At which pressure does the lattice parameter a of MgCdNF (P3m1) come to 3.4289 Å, within 0.0040 Å? We answer this with PBE+D3(BJ) runs in GPAW 26.7.0. The setup allows runs at 0, 1.5, 3 and 6 GPa and at no other settings.

First run at 3 GPa: 3.4605 Å. So far the value is too high, and pressure usually shortens the lattice parameters. This points to 6 GPa as the next setting. It gives 3.4268 Å. The result falls within the tolerance, and the search ends.